Crystals that contain ruthenium screened for Debye temperature

The question is which of 12 crystals that contain ruthenium has a Debye temperature of 548.86 K, within 9.00 K. I calculated the Debye temperature for one candidate at a time, with PBEsol in VASP 6.6.1.

For all candidates, the mean atomic mass is known beforehand:

```
candidate  structure  mean atomic mass (u)
Ti2CuRu       P4/mmm                 65.09
RuBiO3           R3c                 71.61
Sc4CuRu3       Im-3m                 68.32
ScTi3Ru4       Im-3m                 74.10
Nb2Ru         I4/mmm                 95.63
YRu3B2        P6/mmm                 68.96
TiRu6W        P4/mmm                104.77
AgRu3         I4/mmm                102.77
CuAgRu          P3m1                 90.83
Al3Ru2        I4/mmm                 56.62
CuRu5          P-6m2                 94.82
LuTiRu2      Heusler                106.24
```

Earlier results tell us something about crystals that contain ruthenium. When the mean atomic mass is higher, the Debye temperature is mostly lower. I relied on that.

The first candidate is LuTiRu2. Its Debye temperature comes out as 347.74 K. This falls short. Sc4CuRu3 has a lower mean atomic mass, 68.32 u, so I tried it next. It gives 382.93 K. The value is too low. Next came Al3Ru2, with a lower mean atomic mass of 56.62 u. That gives 560.90 K. The value is too high. Next came Ti2CuRu, with a higher mean atomic mass of 65.09 u. That gives 405.62 K. The short answer is that the search found nothing. In total it took four runs. Based on what we computed and on the search rule, the mean atomic mass we need lies between 56.62 u and 65.09 u. I went through the candidates we had not tried yet. None of them has a mean atomic mass in that range. The best we got was 560.90 K, for Al3Ru2.